### Search for a specified Young's modulus in crystals that contain lithium

Using MACE-MPA-0 in MACE 0.3.16, we calculate the Young's modulus of 10 crystals that contain lithium one by one until a value of 169.58 GPa, within 5.00 GPa, is found. Earlier calculations provide the mean nearest-neighbour distance of each candidate, listed as follows.

| candidate | structure | mean nearest-neighbour distance (Å) |
|---|---|---|
| LiAg | CsCl type | 2.75 |
| Li2PbAsN | P4/mmm | 2.31 |
| BaLiPdH3 | P6_3/mmc | 2.04 |
| Li2NbBiO6 | R-3 | 2.02 |
| Li2BiSbS4 | P4/mmm | 2.67 |
| LiPb2BiO6 | R3 | 2.20 |
| CaLiCu4 | Cmmm | 2.59 |
| LiNiSn2 | P-3m1 | 2.65 |
| LiAl10CuO16 | P2/m | 1.85 |
| Li3Ga2Ag3 | P-6m2 | 2.81 |

The choice of candidates follows a trend from earlier results for crystals that contain lithium: a larger mean nearest-neighbour distance mostly comes with a lower Young's modulus.

Li2PbAsN is calculated first and gives a Young's modulus of 70.63 GPa. Since the result falls short of the target, the next candidate has a smaller mean nearest-neighbour distance. This is LiAl10CuO16 (1.85 Å), which gives 264.73 GPa. A straight line through the last two results puts the target at a mean nearest-neighbour distance of about 2.08 Å. Of the remaining candidates, BaLiPdH3 comes nearest (2.04 Å), and it gives 41.79 GPa. Linear estimation from the last two results points to a mean nearest-neighbour distance of about 1.93 Å. We take Li2NbBiO6, whose mean nearest-neighbour distance of 2.02 Å is the closest available, and obtain 171.57 GPa. The search ends with Li2NbBiO6, whose result of 171.57 GPa agrees with 169.58 GPa within the tolerance.